The task: find the biaxial strain in the (001) plane at which ZrO2 (Pca2_1) has a mean nearest-neighbour distance of 2.084 Å, to within 0.001 Å. We compute with PBE in SIESTA. Only -1, -0.5, 0, +0.5 and +1 % are available as settings for the runs.

The first run, at 0 %, gives 2.079 Å. The current result is too low. We use the fact that stretching a crystal usually moves its atoms apart and choose +0.5 % as the next setting. This run gives 2.082 Å. A straight line through the last two runs reaches the target at about +0.83 %. The nearest available setting, +1 %, gives 2.084 Å. We accept this result, since it falls within the tolerance around the target 2.084 Å. The search ends after three runs.